For MgSnO2 (P4mm), we searched for the pressure yielding a lattice parameter a of 3.888 Å within 0.002 Å, with each run calculated at the MACE-MPA-0+D3(BJ) level in MACE. Runs can be carried out only at 0, 2, 4 and 6 GPa, with no intermediate settings.

The search starts at 0 GPa with a result of 3.922 Å. It is known that pressure usually shortens the lattice parameters. As the value reached so far is too high, the search moves to the side this points to, where 2 GPa gives 3.904 Å.

According to a linear estimate from the last two runs, the target is reached at about 3.8 GPa. At 4 GPa, the closest available setting, we find 3.887 Å. The result lies close enough to 3.888 Å to fall within the tolerance, and no further runs are needed.

For completeness, every run discussed in this section is collected in the following table in chronological order.

```
pressure (GPa)	a (Å)
0	3.922
2	3.904
4	3.887
```